This report tracks a search for the share of In replaced by Al that brings the Young's modulus of In4Sb3As (P-43m) to 50.8 GPa within 1.0 GPa, using MACE-MPA-0 in MACE. Calculations can be run at 0, 25, 50, 75 and 100 % and at no other settings.

Starting at 75 % gives 61.6 GPa. The value is too high, but a single run cannot tell which way to move. At 100 % we get 69.0 GPa. A linear estimate from the last two runs puts the target near 39 %. We run at 50 %, the closest available setting, and get 55.8 GPa. A straight line through the last two runs reaches the target at about 31 %. The nearest available setting, 25 %, gives 50.4 GPa. The target, 50.8 GPa, is met within tolerance. Search complete.